This memo tracks a search on WMo2Si6 (C222). The strain along [001] under uniaxial stress is varied until the density is 7.645 g/cm³ within 0.004 g/cm³. All runs use PBEsol in Quantum ESPRESSO. The run grid is fixed at -2.4, -1.6, -0.8 and 0 %. Points between these settings cannot be run.

First run, at 0 %: 7.588 g/cm³.

The last result was too low. The next step follows because stretching a crystal usually lowers its density. It is −1.6 %, which gives 7.645 g/cm³. The result is close enough to 7.645 g/cm³. The search ends here, after two runs.